Among 14 films with (010) faces, we seek one whose electron affinity is 3.28 eV, to within 0.06 eV. Runs in the unnamed plane-wave code with r2SCAN give the electron affinity candidate by candidate. The geometries are those relaxed beforehand with PBE. Earlier calculations supply the band gaps listed here for all candidates.

| candidate | crystal structure | film | band gap (eV) |
|---|---|---|---|
| Ge2BiSbTe5(010) | Cm | 12.3 Å | 0.658 |
| Al2AsP(010) | Cm | 4.0 Å | 2.425 |
| Ag4GeCS6(010) | Cm | 11.8 Å | 0.885 |
| BaAu2PbO4(010) | C2/m | 3.8 Å | 0.789 |
| Al2Ga3SbAs4(010) | Imm2 | 8.3 Å | 1.095 |
| MgCd3O4(010) | Cm | 5.3 Å | 1.553 |
| Na3ScCl6(010) | P2_1/c | 7.2 Å | 4.104 |
| GaIn3N4(010) | Cm | 8.7 Å | 0.733 |
| Sc3Al2N5(010) | Immm | 6.6 Å | 1.359 |
| SiGe2Pb(010) | Cm | 4.2 Å | 0.485 |
| TaAlN2O(010) | Cc | 6.1 Å | 1.706 |
| Zn4Te2SeS(010) | Cm | 10.4 Å | 2.229 |
| Mg3Zn4Cd2O9(010) | – | 15 Å, Cd at the surface | 1.296 |
| CdHg4TeSe4(010) | Imm2 | 9.0 Å | 0.786 |

Earlier results for films with (010) faces show a trend: as the band gap grows, the electron affinity mostly falls. This trend steers the choice of the next candidate.

The first candidate is GaIn3N4(010), with an electron affinity of 4.82 eV.

That is too high, so the next candidate has a larger band gap: Zn4Te2SeS(010), at 2.229 eV. It gives 3.52 eV.

By a straight line through the last two results, the target lies near a band gap of 2.505 eV. Closest among those left is Al2AsP(010) with 2.425 eV, and it gives 3.66 eV.

The result for Al2AsP(010) moves away from the target, against the rule of thumb, so the band gap does not decide everything. Since the value is too high, we choose Na3ScCl6(010), whose band gap is larger at 4.104 eV. Its result is 3.27 eV.

This is the crystal sought. The search takes four runs in all.